**A target formation energy among crystals of four elements**

The search covers 13 crystals of four elements and seeks a formation energy of -3.6211 eV/atom, within 0.0600 eV/atom. The formation energy of each candidate is calculated separately with LDA in VASP.

The mean nearest-neighbour distance of the candidates, as obtained in earlier calculations, is summarised in the following table.

```
candidate    structure  mean nearest-neighbour distance (Å)
In2Ag2Se3S          C2                                2.503
NiPdPt2Si2       P-4m2                                2.393
NbCu2BrN2        P-6m2                                2.100
MgZn3Sn2Se6       P31m                                2.494
CoNiPtSi6         Imm2                                2.316
LaScAl2O6          R32                                1.943
LiLaBi2O7        I-4m2                                2.117
AlGaIn2Se6       P-6m2                                2.546
Cs4VTlP4          I222                                2.725
Nb4Mo2C3N3        P3m1                                2.162
Ti2MoCN2        I4/mmm                                2.097
Al5SbAs2P2         R3m                                2.416
ZrHfTa2W2         Pmma                                2.816
```

Among crystals of four elements, a larger mean nearest-neighbour distance mostly goes with a higher formation energy, according to earlier results. The search makes use of this.

Starting with Nb4Mo2C3N3, the formation energy is found to be -0.7960 eV/atom. Because the result is too high, LaScAl2O6 is calculated next. Its mean nearest-neighbour distance of 1.943 Å is smaller, and it yields -3.6561 eV/atom. With this result the search for a crystal matching -3.6211 eV/atom is complete.